For VO2 (Pnma), the thickness of a film with (100) faces was varied to bring the mean nearest-neighbour distance to 1.8114 Å, within 0.0020 Å. Each run was an r2SCAN calculation in the unnamed plane-wave code. Because runs were possible at 4.6, 9.3, 13.9 and 18.5 Å only, the search was restricted to this set of settings.

A first run was made at 13.9 Å. It gave 1.8239 Å. The value was above the target. Since one run could not show the direction, a second run was made at 4.6 Å, which gave 1.7831 Å. The target was enclosed by the runs at 4.6 Å and 13.9 Å. A run at 9.3 Å, between them, gave 1.8114 Å. Since this lay within the tolerance, no further runs were needed, and three runs had been made in total.